## How the biaxial strain in the (0001) plane can be chosen to give MgBr2 (CdI2 type) a set mean nearest-neighbour distance

The question for MgBr2 (CdI2 type) is this: at which biaxial strain in the (0001) plane does its mean nearest-neighbour distance come to 2.6865 Å, within 0.0010 Å? Calculations with LDA in CP2K 2026.2 will tell us. The calculations, however, can be carried out only at -1, -0.5, 0, +0.5 and +1 %, so any answer has to come from among these settings.

Starting at 0 %, we obtain 2.6753 Å. To correct a value that is too low, we use the fact that stretching a crystal usually moves its atoms apart. It points to +1 % as the next setting, for which we find 2.6861 Å. That falls within the tolerance, so no further runs are needed, and the search is complete after two runs.